### Finding the biaxial strain in the (001) plane at which Sr2Bi2BrClO4 (Amm2) reaches a set effective hole mass

The question is at which biaxial strain in the (001) plane the effective hole mass of Sr2Bi2BrClO4 (Amm2) comes to 2.59 mₑ, within 0.02 mₑ. The runs use PBE in VASP 6.6.1. The choice of setting is limited to -2.25, -1.5, -0.75 and 0 %.

The search starts at 0 %. The result is 2.86 mₑ. The first run used a setting at one end of the range. Its value was too high. Only settings on one side remain. The next run uses −0.75 %. It gives 2.70 mₑ. A linear estimate from the last two runs gives about −1.27 %. The run is made at −1.5 %, the nearest setting. Result: 2.60 mₑ. The target 2.59 mₑ is met within the tolerance. The search ends here.